Matching a target formation energy within a set of crystals that contain phosphorus

The task is to pick out, from 11 crystals that contain phosphorus, one that has a formation energy of −2.0160 eV/atom within 0.0800 eV/atom. We calculate the formation energy for a single candidate at a time with PBEsol, run in VASP 6.6.1. Before we start, it helps to look at what earlier calculations tell us. The following table gives the volume per atom for each candidate.

```json
[
  {"candidate": "Al3Ga2InPN5", "structure": "Cm", "volume per atom (Å³)": 12.989},
  {"candidate": "Al2GaIn5Sb2P6", "structure": "Fmm2", "volume per atom (Å³)": 25.340},
  {"candidate": "LiPbP", "structure": "P4_2/mmc", "volume per atom (Å³)": 25.253},
  {"candidate": "AlGa2P3", "structure": "Cm", "volume per atom (Å³)": 20.230},
  {"candidate": "AlIn4As4P", "structure": "Cm", "volume per atom (Å³)": 26.432},
  {"candidate": "GaIn4As4P", "structure": "Imm2", "volume per atom (Å³)": 26.486},
  {"candidate": "Li4Co4As3P", "structure": "Amm2", "volume per atom (Å³)": 13.482},
  {"candidate": "Al4AsP3", "structure": "P3m1", "volume per atom (Å³)": 21.056},
  {"candidate": "PTe3H", "structure": "R-3", "volume per atom (Å³)": 21.514},
  {"candidate": "BaSrP4O12", "structure": "P2/m", "volume per atom (Å³)": 11.387},
  {"candidate": "AlGa4AsP4", "structure": "R3m", "volume per atom (Å³)": 20.655}
]
```

Earlier work on crystals that contain phosphorus shows a trend that helps here, since a larger volume per atom tends to come with a higher formation energy. Following this trend, we can pick the next candidate more sensibly. A first calculation for LiPbP gives −0.1257 eV/atom. To bring the value down toward the target, we pick a crystal with a smaller volume per atom, namely Al3Ga2InPN5 with 12.989 Å³. It yields −0.6455 eV/atom. This is too high, so we next try a crystal with a smaller volume per atom: BaSrP4O12, whose volume per atom is 11.387 Å³. It gives −2.4594 eV/atom. This is where the search finishes, and it finishes without finding the crystal we wanted. From what we have learned so far, and following the rule behind the search, its volume per atom ought to fall between 11.387 Å³ and 12.989 Å³. None of the remaining candidates has a volume per atom in that interval, so no further runs are needed. For reference, the best result came from BaSrP4O12, at −2.4594 eV/atom.